Which of 11 crystals of space group Cm has a formation energy of -0.8044 eV/atom, within 0.0300 eV/atom, is determined by calculating the formation energy of one candidate at a time with PET-MAD-S 1.6+D3(BJ) in UPET. Known values of the mean atomic mass are available for all candidates and are given in the following table.

| candidate | mean atomic mass (u) |
|---|---|
| BiSb2AsTe5Se | 124.44 |
| Al2GaAs2P | 50.75 |
| AlGa2In3Se3S3 | 70.33 |
| MgCdTeS | 74.09 |
| Bi5SbTe9 | 154.34 |
| AlIn7S8 | 67.95 |
| CaCu2SiSeS3 | 46.30 |
| GeSn2Se4S2 | 76.67 |
| ScGaIn2N4 | 50.04 |
| AsPN2F4 | 26.24 |
| BeCu2SiSeS3 | 42.42 |

Earlier results show that for crystals of space group Cm the formation energy is mostly higher when the mean atomic mass is higher. The choice of candidates follows this trend.

The first calculation, for BiSb2AsTe5Se, gives -0.1373 eV/atom.

Since the value exceeds the target, the search moves to a lower mean atomic mass and takes AlIn7S8 (67.95 u). Its result is -0.7995 eV/atom.

This lies within the tolerance, which identifies this crystal as the one sought.